Which of 14 crystals that contain arsenic has a transverse speed of sound of 2.83 km/s, to within 0.05 km/s? Each candidate is calculated in turn with PET-MAD-S 1.6 in UPET.

For reference, the table below lists the volume per atom of every candidate from previous calculations.

| candidate | volume per atom (Å³) |
|---|---|
| Al4Ga4Sb7As (R3m) | 28.357 |
| InIrAs (half-Heusler) | 19.631 |
| Ga3In3Sb2As4 (Cm) | 27.613 |
| NbAs (NiAs type) | 17.527 |
| AlGa2SbAs2 (P3m1) | 24.821 |
| AlIn4As3N2 (C2) | 20.988 |
| InBSbAs (P3m1) | 22.968 |
| Mg3GaAs (Pm-3m) | 24.840 |
| Al2Ga4As3N3 (P3m1) | 16.285 |
| Al4As3P (P-43m) | 22.315 |
| OsAs2 (Pnnm) | 17.228 |
| Na2Be2SbAs (P-6m2) | 20.933 |
| In3AsP2 (Imm2) | 26.590 |
| AlGa4As5 (I-4m2) | 22.845 |

The choice is guided by earlier results for crystals that contain arsenic: in these, the transverse speed of sound is mostly lower where the volume per atom is larger.

1. OsAs2 is tried first and gives 3.50 km/s.
2. The value is above the target. The next candidate has a larger volume per atom: AlIn4As3N2, at 20.988 Å³, which gives 2.63 km/s.
3. Drawing a straight line through the two latest results gives a volume per atom of about 20.124 Å³. InIrAs, with 19.631 Å³, is the nearest of those remaining and gives 1.20 km/s.
4. For InIrAs the result moves away from the target, which shows that the volume per atom does not decide everything. As the result is too low, the search moves to a smaller volume per atom, choosing NbAs (17.527 Å³). This gives 2.84 km/s.

With this result the crystal sought has been found, and the search ends.